### A survey of crystals of three elements in pursuit of a target density

Here, 10 crystals of three elements are candidates for a density of 4.95 g/cm³, with a tolerance of 0.10 g/cm³. Their densities are calculated singly with PBE, run in VASP, until one fits. The mean atomic mass is already known for each candidate and is listed in the following table.

| candidate | mean atomic mass (u) |
|---|---|
| Ga2SeS3 (P3m1) | 52 |
| TiMoSi6 (P4/mmm) | 39 |
| GaSeF (P4/mmm) | 56 |
| Cs2W3Sn (P6/mmm) | 156 |
| Na3SF (P1) | 24 |
| NbBe3As (Pm-3m) | 39 |
| Ca2Mg3C2 (C2/m) | 25 |
| Al2B3N5 (I4/mmm) | 16 |
| GaInO (P4mm) | 67 |
| Si2GeP3 (P4/mmm) | 37 |

For crystals of three elements, earlier work suggests a general tendency: where the mean atomic mass is higher, the density is mostly higher as well. The search makes use of this.

The search starts with Ga2SeS3, which gives 4.00 g/cm³. The last result lies below the target, which points to a crystal with a higher mean atomic mass. GaInO, at 67 u, produces 4.93 g/cm³. That matches the target of 4.95 g/cm³, so this crystal is the one being looked for.